The target is a Fermi velocity of 2.81 ×10⁵ m/s, with a tolerance of 0.10 ×10⁵ m/s. There are 11 crystals of space group P-6m2 to choose from. We calculate them one at a time, with r2SCAN in VASP. The crystal structures were relaxed before these calculations. This was done with another method, PBE. The mean atomic mass does not need to be calculated. The table below gives it for every candidate.

| candidate | mean atomic mass (u) |
|---|---|
| InNi2Sb | 88.49 |
| GaIr2Sn | 143.22 |
| Mn2CdSb | 86.01 |
| LuGaGe | 105.77 |
| TaNbN2 | 75.47 |
| CoCuAg2 | 84.55 |
| AgAu2Sn | 155.13 |
| NbVC2 | 41.97 |
| Ti2NCl | 36.30 |
| TiWSi2 | 71.97 |
| TaPbSe2 | 136.52 |

For crystals of space group P-6m2, a higher mean atomic mass mostly goes with a higher Fermi velocity. Earlier results show this. It helps us pick the next candidate.

We start with CoCuAg2. The calculation gives 6.51 ×10⁵ m/s. The result is above what we want. We turn to Ti2NCl, which has a lower mean atomic mass of 36.30 u. Its calculation gives 2.86 ×10⁵ m/s. That is a match. The crystal meets the target of 2.81 ×10⁵ m/s, and the search ends after two runs.